The question is at which biaxial strain in the (001) plane the density of MnFeNi3Pd3 (P-4m2) reaches 9.77 g/cm³, within 0.02 g/cm³. Calculations with PET-OMat-S in UPET are used to answer it. The accessible settings are limited to -2, -1, 0, +1 and +2 %, and the answer is therefore confined to these values.

At +1 %, the result was 9.52 g/cm³. Since the value so far is too low and stretching a crystal usually lowers its density, the search continued with -1 %. This run gave 9.68 g/cm³. A linear estimate from the last two results places the target near -2.1 %. The run at -2 %, the closest setting available, gave 9.77 g/cm³. The target is thus met within the tolerance, and the search concludes.